This section searches 13 crystals that contain strontium for a crystal with a formation energy of -1.4799 eV/atom, to within 0.1000 eV/atom. Each candidate in turn is calculated in SIESTA with PBEsol.

Each candidate has a volume per atom known from earlier calculations. These values appear in the following table.

<table>
<tr><th>candidate</th><th>volume per atom (Å³)</th></tr>
<tr><td>Sr2VAlO6 (P4/mmm)</td><td>11.01</td></tr>
<tr><td>BaSrHf2O6 (P4/mmm)</td><td>14.05</td></tr>
<tr><td>SrFePbBi (I4/mmm)</td><td>27.39</td></tr>
<tr><td>SrAu2O4 (I4_1/a)</td><td>13.78</td></tr>
<tr><td>SrLi2GeS4 (I-42m)</td><td>20.52</td></tr>
<tr><td>SrMoSnO6 (P312)</td><td>14.58</td></tr>
<tr><td>Sr2ZrRuO6 (P4/mmm)</td><td>13.06</td></tr>
<tr><td>Ba2SrHfTi2O9 (Cmmm)</td><td>12.96</td></tr>
<tr><td>K5SrCaP3 (I-4m2)</td><td>31.68</td></tr>
<tr><td>SrCaCr2O5 (Pmmm)</td><td>11.83</td></tr>
<tr><td>SrZrZn4Sb4 (P2/m)</td><td>24.42</td></tr>
<tr><td>SrLa2SnO6 (P2_1/c)</td><td>15.63</td></tr>
<tr><td>Sr2SeSO6 (Pm)</td><td>14.30</td></tr>
</table>

Earlier results for crystals that contain strontium show that those with a larger volume per atom mostly have a higher formation energy. This trend guides the choice of candidates. The search starts with SrFePbBi. Its formation energy is -0.0988 eV/atom. The result lies above the target. The next candidate therefore has a smaller volume per atom, namely SrLa2SnO6 at 15.63 Å³, and gives -2.7939 eV/atom. A straight line through the last two results puts the target at a volume per atom of about 21.36 Å³. Of the crystals left, SrLi2GeS4 comes nearest, at 20.52 Å³, and gives -1.4150 eV/atom. The crystal sought is therefore this one, found within the tolerance of the target after three runs.